# Exercise: setting the band gap of AlInSbP (R3m) by changing the biaxial strain in the (0001) plane

We want to know at which biaxial strain in the (0001) plane the band gap of AlInSbP (R3m) comes to 0.61 eV, allowing 0.01 eV either way. HSE06 calculations in PySCF 2.15.1 will tell us. Before these calculations, all structures were relaxed with r2SCAN. Keep in mind that runs exist for -2, -1, 0, +1 and +2 % only.

We start at 0 % and get 0.69 eV.

This value is above the target. With only one point, the direction is not yet clear, so we try +2 % next and get 0.53 eV.

From a straight line through the last two points, the target should lie near +1.0 %. The closest setting we can use is +1 %, and there the result is 0.61 eV.

This lies within the tolerance of the target, so no further runs are needed.